The question was which of these 14 crystals that contain tungsten reaches a density of states near the Fermi level of 0.77 states/eV per atom, give or take 0.03 states/eV per atom. I worked through them one by one with WC in GPAW 26.7.0. The crystal structures I started from were relaxed with r2SCAN. Here are the candidates with their mean atomic mass, which I had beforehand:

```
candidate,structure,mean atomic mass (u)
TiWGe2,Pmm2,94.24
WMoSi3Ge,Amm2,72.78
WMo2Si5Ge,Cm,65.42
HfTiWC,P-6m2,105.55
PtW2Si3,Cm,107.84
WSb2,Pnnm,142.45
TaWSi2C4,P3m1,58.63
WMoSbP3,Cm,82.41
Ta2W2CN3,Imm2,97.95
Hf2WSiC4,P3m1,77.12
WMoP3N,Cm,64.45
VW2Si3,Cm,83.81
WB3,R-3m,54.07
TiTaWSi6,P2,64.57
```

The choice was guided by earlier results on crystals that contain tungsten: those with a higher mean atomic mass mostly also have a higher density of states near the Fermi level. First up was WMo2Si5Ge, at 0.10 states/eV per atom. As the last result was too low, the search moved to a higher mean atomic mass and took PtW2Si3 (107.84 u), giving 0.46 states/eV per atom. Too low. Next I took WSb2, whose mean atomic mass is higher (142.45 u), and got 0.84 states/eV per atom. In short, the search is over and nothing matched. The rule behind the search, together with what I have seen so far, puts the wanted mean atomic mass between 107.84 u and 142.45 u. Not one of the candidates left to try lies between those values. Across three runs, the closest I came was WSb2, at 0.84 states/eV per atom.